Matching a wanted product of resistivity and mean free path within crystals that contain lanthanum

The task is to find, among 12 crystals that contain lanthanum, one with a product of resistivity and mean free path of 16.8 ×10⁻¹⁶ Ω m² (within 0.3 ×10⁻¹⁶ Ω m²). Candidates are calculated one by one using PBEsol in VASP.

Here is the Fermi velocity of each candidate, from earlier calculations.

| candidate | structure | mean Fermi velocity (×10⁵ m/s) |
|---|---|---|
| LaSe | rock salt | 7.0 |
| LaPd | Cmcm | 5.0 |
| LaHg2 | P6/mmm | 5.6 |
| La2CCl | R-3m | 5.0 |
| LaH2 | fluorite | 5.1 |
| LaZrN2 | R-3m | 7.4 |
| LaSb | rock salt | 5.2 |
| La2CF | R-3m | 5.6 |
| LaAu | Cmcm | 4.4 |
| La2AlSi | Amm2 | 2.6 |
| LaHfN2 | R-3m | 7.2 |
| LaSi2 | I4/mmm | 6.5 |

For crystals that contain lanthanum, the Fermi velocity and the product of resistivity and mean free path have mostly moved in opposite directions in earlier results. So we pick candidates with that in mind. First up is LaAu, with a product of resistivity and mean free path of 16.4 ×10⁻¹⁶ Ω m². That is below the target. A crystal with a lower Fermi velocity should help, so La2AlSi (2.6 ×10⁵ m/s) is next, giving 17.0 ×10⁻¹⁶ Ω m². That fits the target of 16.8 ×10⁻¹⁶ Ω m². The crystal is found after two runs.